This section describes how I searched 10 crystals of four elements for an effective electron mass of 0.30 mₑ (within 0.02 mₑ), computing the effective electron mass for each candidate in turn with GLLB-SC in GPAW 26.7.0. The crystal structures had been relaxed with PBE before these calculations. For reference, the candidates and their minimum direct gap, known from earlier calculations, are:

| candidate | structure | minimum direct gap (eV) |
|---|---|---|
| Zn2CdHg3S6 | P3m1 | 0.95 |
| Al4InBN6 | P3m1 | 2.42 |
| SiGeN2O | Cc | 5.96 |
| Sc3AlIn2N6 | C2/m | 3.72 |
| Cs2BaPbCl6 | P4/mmm | 4.75 |
| Ge3TeSeS | P3m1 | 0.98 |
| MgBeCd2Te4 | Cm | 2.27 |
| Zr2HfGeO8 | P-4m2 | 2.53 |
| BaZr2SnO6 | P4/mmm | 5.25 |
| CaZnCdTe3 | P3m1 | 1.53 |

To choose among the candidates, I relied on earlier results for crystals of four elements: in these, the effective electron mass is mostly larger where the minimum direct gap is larger.

The first candidate is Zr2HfGeO8, whose effective electron mass comes out as 0.46 mₑ. To bring the result down, I turned to Ge3TeSeS, which has a smaller minimum direct gap of 0.98 eV. Its result is 0.29 mₑ. This crystal is therefore the one I was looking for.